We look for a crystal among 11 crystals of space group P3m1 with a volume per atom of 25.01 Å³, to within 0.80 Å³. Each run covers one candidate, with PET-MAD-S 1.6 in UPET. Each candidate's mean atomic mass is known beforehand:

| candidate | mean atomic mass (u) |
|---|---|
| Al5In3Sb8 | 90.8 |
| Zn8Se3S5 | 57.5 |
| Ga4SbAs2P | 72.7 |
| Ti3VAl2N2 | 34.6 |
| K2Sn2CS | 59.9 |
| Ta3NbNi8 | 92.1 |
| Li2TaNbN2Cl2 | 48.3 |
| MgBeHg2Te4 | 118.1 |
| InBSb2 | 92.3 |
| CdSiBi2 | 139.6 |
| BaAlGeH | 59.5 |

Earlier results for crystals of space group P3m1 show that those with a higher mean atomic mass mostly have a larger volume per atom. This guides the choice.

Starting with CdSiBi2, we obtain a volume per atom of 34.59 Å³. Since the value is too high, we pick InBSb2, whose mean atomic mass is lower at 92.3 u. The result is 25.54 Å³. The target of 25.01 Å³ is met, and the search ends with this crystal.